Let's find the pressure at which the lattice parameter c of Mg2Zn3O5 (R3m) hits 39.2307 Å, within 0.0400 Å. We use VASP 6.6.1 with PBE for each run. Keep in mind that runs are possible only at 0, 2, 4, 6 and 8 GPa, and at no other setting.

A first run at 8 GPa gives 39.0529 Å. The value so far is too low. We know that pressure usually shortens the lattice parameters, so the next setting should be on the side this points to. That is 4 GPa, and it gives 39.4194 Å. The linear estimate from the last two runs is about 6.1 GPa. We take 6 GPa, the nearest setting we have, which gives 39.2314 Å. That is within the tolerance, and the search stops after three runs.